**Selection of crystals of space group R-3m that contain carbon by maximum atomic spin moment**

Which of 8 crystals of space group R-3m that contain carbon has a maximum atomic spin moment of 7.05 μB, within 0.07 μB? The maximum atomic spin moment is calculated for one candidate at a time with PBEsol in the unnamed code.

Earlier calculations give the volume per atom of each candidate. They are listed below.

```json
[
  {"candidate": "HfCr4C5", "volume per atom (Å³)": 9.0},
  {"candidate": "ErNbC2", "volume per atom (Å³)": 12.4},
  {"candidate": "Gd2C", "volume per atom (Å³)": 22.7},
  {"candidate": "TaCrC2", "volume per atom (Å³)": 9.7},
  {"candidate": "ErTaC2", "volume per atom (Å³)": 12.4},
  {"candidate": "ErVC2", "volume per atom (Å³)": 11.1},
  {"candidate": "ErZrC2", "volume per atom (Å³)": 13.6},
  {"candidate": "Fe4C3O", "volume per atom (Å³)": 8.0}
]
```

Among crystals of space group R-3m that contain carbon, those with a larger volume per atom mostly have a larger maximum atomic spin moment. The search uses this as a guide.

The first run is for ErNbC2. Its maximum atomic spin moment is 2.76 μB. This is too low. A crystal with a larger volume per atom is next: Gd2C, with 22.7 Å³. It gives 7.08 μB. That is close enough to 7.05 μB. This crystal is the one looked for.